**Screening crystals of space group P3m1 for a target density**

This search identifies, among 13 crystals of space group P3m1, a crystal whose density equals 3.3 g/cm³ within 0.3 g/cm³, calculating one candidate at a time (PBEsol, VASP).

Already known for all candidates is the mean atomic mass, shown below.

```
candidate  mean atomic mass (u)
ScAl15N16                  21.1
Au2SnO3                    93.4
AgAu2Cl3                  101.4
GaP                        50.3
Si5Ge                      35.5
AlGa2P3                    43.2
BaInGe                    108.3
Ta2N                      125.3
BaGe2O3                    55.1
LiF                        13.0
TiSeS                      53.0
NiTeSe                     88.4
HfTeSe                    128.4
```

Among crystals of space group P3m1, a higher mean atomic mass has mostly gone with a higher density in earlier results, and this guides the search.

For Au2SnO3, the first candidate, the density is 11.5 g/cm³. Too high. A lower mean atomic mass is needed, so LiF (mean atomic mass 13.0 u) is calculated, giving 2.2 g/cm³. The linear estimate is a mean atomic mass of about 22.5 u. ScAl15N16, whose mean atomic mass is 21.1 u, comes nearest and gives 3.3 g/cm³. With this result, the crystal matching 3.3 g/cm³ is found.